Runs with LDA in GPAW are used to find the biaxial strain in the (111) plane at which NbNiSi (half-Heusler) reaches a mean nearest-neighbour distance of 2.3729 Å. A deviation of up to 0.0020 Å is accepted. Runs are possible only at -2.25, -1.5, -0.75 and 0 %.

We start at −1.5 %. The result is 2.3851 Å.
The current value is too high. The next setting follows from physics, because stretching a crystal usually moves its atoms apart. We choose −2.25 %. It yields 2.3724 Å.
This result meets the target. The search stops after two runs.